Target: longitudinal speed of sound of 3.8 km/s, within 0.1 km/s, among 11 crystals of four elements. Method PET-OMat-S, program UPET, one candidate per run.

Values of volume per atom for the candidates are known from earlier calculations and are given in the following table.

```
candidate          volume per atom (Å³)
HfCoRuSi2 (Cmme)                  14.50
In3SbAsP (P3m1)                   30.78
ZrNbW2N4 (Pmm2)                   10.78
CoWPb2O6 (Fm-3m)                  13.21
HfNb3Mo2C3 (P3m1)                 13.98
Co2NiPtGe8 (C2/m)                 16.05
CoCu2SnS4 (C2)                    19.76
Ga5InSb3P3 (Cm)                   26.14
HfNi4AsP (Cmmm)                   12.72
Cd5HgSeS5 (P31m)                  26.91
ZrHfCN (Pm)                       12.36
```

For crystals of four elements, a larger volume per atom has mostly been found together with a lower longitudinal speed of sound in earlier results. The next candidate was selected on this basis.

The search begins with Ga5InSb3P3, which gives 4.4 km/s. This is too high, so a crystal with a larger volume per atom is taken next: In3SbAsP, with 30.78 Å³. It gives 3.8 km/s. This matches the target within the tolerance, and the search ends with this crystal.